# Searching crystals that contain oxygen for a target elastic constant C11

The question here is which of 14 crystals that contain oxygen has an elastic constant C11 of 101 GPa, within 10 GPa. The elastic constant C11 is calculated with SevenNet-0 in SevenNet 0.13.0, one candidate at a time. The table below lists the formation energy of each candidate, taken from earlier calculations.

| candidate | structure | formation energy (eV/atom) |
|---|---|---|
| SrGe2PbO6 | P4/mmm | -1.79 |
| CsKPbH6O6 | R3 | -1.20 |
| AlGaIn2O6 | R3 | -1.98 |
| Mg6HgO7 | I4/mmm | -2.28 |
| ZrHfSiGeO8 | I-4m2 | -2.87 |
| ZnSnO3 | R3c | -1.56 |
| Os2As2O7 | Fd-3m | -0.82 |
| CsKGeH6O6 | R3 | -1.36 |
| Hf2TiP2O | I4/mmm | -1.54 |
| HfSiGeSnO8 | I-4m2 | -2.37 |
| TlAgO2 | R-3m | -0.52 |
| ScInCu2O4 | P-3m1 | -1.79 |
| CdO | rock salt | -1.05 |
| Mg2ZnCuO4 | P-6m2 | -1.81 |

For crystals that contain oxygen, earlier results suggest that a higher formation energy usually comes with a lower elastic constant C11, and the search follows this.

First we calculate ZnSnO3, which gives 281 GPa. Since the result exceeds the target, the next choice is Os2As2O7, whose formation energy of -0.82 eV/atom is higher. It yields 335 GPa. Os2As2O7 moves the result away from the target, against what its formation energy would suggest. The search continues with this in mind. Since the result exceeds the target, the next choice is TlAgO2, whose formation energy of -0.52 eV/atom is higher. It yields 105 GPa. This is the crystal we were looking for, and the search ends here.